## Finding a match in electron affinity among films with (100) faces that contain chlorine

I wanted one of 15 films with (100) faces that contain chlorine with an electron affinity of 4.03 eV, within 0.10 eV. The candidates were calculated one by one with PBEsol in VASP. These are the band gap values from earlier calculations, one per candidate:

```
candidate         crystal structure                    film  band gap (eV)
K3Na2Cl5(100)                  Immm                   6.2 Å            4.0
K2Na3Cl5(100)                I4/mmm                   6.3 Å            4.1
MnZnCl2F2(100)                 Cmmm                   6.8 Å            1.2
BaPbH2Cl2(100)                    –  9 Å, Pb at the surface            2.1
PbClF(100)                   P4/nmm                   4.1 Å            3.7
Mg3H2Br2Cl2(100)                  –  7 Å, Br at the surface            4.2
BaCaH2Cl2(100)                    –  9 Å, Ca at the surface            3.8
Sb2PClO(100)                 P4/nmm                   3.9 Å            0.7
Li3ICl2(100)                 I4/mmm                  11.6 Å            3.2
AgBiSCl2(100)                  Cmcm                   4.0 Å            2.1
Al2Ga2P3Cl3(100)                 C2                  10.2 Å            1.3
LaClO(100)                   P4/nmm                  10.2 Å            4.0
Ga2AsCl(100)                 Pmn2_1                   4.0 Å            1.2
BaLa2Cl8(100)                  C2/m                   4.2 Å            3.9
Cs3H3Cl2F4(100)                   –  9 Å, Cl at the surface            4.9
```

The earlier results for films with (100) faces that contain chlorine point to a trend: a larger band gap mostly goes along with a smaller electron affinity. That's what guides the choice here.

1. I started with Cs3H3Cl2F4(100), which gives 2.01 eV.
2. Too low means going to a smaller band gap. For BaPbH2Cl2(100) (band gap 2.1 eV) the result is 2.85 eV.
3. That's below the target. Next is Sb2PClO(100), whose band gap is smaller at 0.7 eV, and it gives 4.22 eV.
4. That's too high, so next is a crystal with a larger band gap: Ga2AsCl(100), at 1.2 eV. It gives 4.10 eV.

This crystal fits 4.03 eV, which means the search is over after four runs.